## Which of the films that contain copper has the surface energy I want?

My aim was a crystal with a surface energy of 1.17 J/m², within 0.02 J/m², chosen from 14 films that contain copper. I calculated each candidate's surface energy in turn with MEAM in LAMMPS 22 Jul 2025. Before choosing, it helps to look at the mean nearest-neighbour distance of the candidates, which earlier calculations have already supplied. The table below gathers them.

| candidate | crystal structure | film | mean nearest-neighbour distance (Å) |
|---|---|---|---|
| Cu4Pd(010) | I4/m | 5.5 Å | 2.5188 |
| CoCu2(001) | I4/mmm | 5.5 Å | 2.4906 |
| CuPd(110) | CsCl type | 10.5 Å | 2.5071 |
| Cu5Pd(100) | C2/m | 6.3 Å | 2.4881 |
| Ni2Cu5(100) | C2/m | 12.3 Å | 2.4874 |
| Co2Cu(001) | C2/m | 11.3 Å | 2.4684 |
| CoCu(11-20) | WC type | 4.9 Å | 2.4194 |
| CuPt(11-20) | R-3m | 5.4 Å | 2.5168 |
| NiCu3(11-20) | R-3m | 7.5 Å | 2.4621 |
| CoCu3(11-20) | R-3m | 5.0 Å | 2.4361 |
| Cu3Pd(111) | Cu3Au type | 10.6 Å | 2.5260 |
| Cu2Pt(001) | I4/mmm | 4.9 Å | 2.5807 |
| Cu3Pt(110) | Pmmm | 6.5 Å | 2.5262 |
| NiCu6(001) | C2/m | 22.5 Å | 2.5169 |

Among films that contain copper, earlier results suggest that a larger mean nearest-neighbour distance mostly goes with a lower surface energy. That gave me a way to choose.

I started with NiCu6(001), which gives 1.44 J/m².

That is too high, so next comes a crystal with a larger mean nearest-neighbour distance: Cu2Pt(001), with 2.5807 Å. It gives 1.18 J/m².

That meets the target of 1.17 J/m², so this crystal is the one.